Matching a wanted lattice parameter a among crystals with the zinc-blende structure

Which of 11 crystals with the zinc-blende structure has a lattice parameter a of 5.71 Å, to within 0.08 Å? We calculate the lattice parameter a with BLYP in the unnamed plane-wave code, one candidate at a time. The following table gives the mean atomic mass of all candidates, known before the search begins.

| candidate | mean atomic mass (u) |
|---|---|
| CdTe | 120.00 |
| BN | 12.41 |
| GaSb | 95.74 |
| BAs | 42.87 |
| CdS | 72.23 |
| CdSe | 95.69 |
| ZnSe | 72.18 |
| SiC | 20.05 |
| HgSe | 139.78 |
| GaP | 50.35 |
| HgS | 116.33 |

We let earlier results for crystals with the zinc-blende structure guide the choice. In those, a higher mean atomic mass mostly came with a larger lattice parameter a.

We begin with CdSe, for which the calculation gives 6.32 Å. Since we are above the target, we choose a crystal with a lower mean atomic mass. CdS, at 72.23 u, gives 6.04 Å. A straight line through the last two results puts the target at a mean atomic mass of about 44.58 u. Among the crystals left, BAs comes nearest, with 42.87 u, and it gives 4.87 Å. Joining the last two results by a straight line, we expect the target at a mean atomic mass near 63.95 u. The closest remaining candidate is ZnSe (72.18 u), which gives 5.84 Å. This is too high, so we turn to a crystal with a lower mean atomic mass: GaP, whose mean atomic mass is 50.35 u. It gives 5.60 Å. The search stops here without finding the crystal. The rule we followed, together with what we have computed, points to a mean atomic mass between 50.35 u and 72.18 u, but no candidate left to try has a value there. Of the crystals examined, GaP came nearest, with 5.60 Å.